To find the pressure at which C (diamond) has a lattice thermal conductivity at 300 K of 2257.2 W/(m K) (within 20.0 W/(m K)), calculations were run with PET-OMat-S using UPET. Calculations exist at 0, 4, 8, 12 and 16 GPa. Settings in between were not run.

The first setting tried is 0 GPa, and the result is 2163.1 W/(m K). The first run used a setting at one end of the available range, and its value came out too low. Only settings on one side of it remain, so the next run uses 8 GPa. It gives 2371.3 W/(m K). Following a straight line through the two most recent runs, the target would be met at roughly 3.6 GPa. At 4 GPa, the nearest setting, the result is 2265.6 W/(m K). This is within the tolerance, and the search ends after three runs.

The runs described above are summarised in the table below, in the order in which they were performed.

| pressure (GPa) | lattice thermal conductivity at 300 K (W/(m K)) |
|---|---|
| 0 | 2163.1 |
| 8 | 2371.3 |
| 4 | 2265.6 |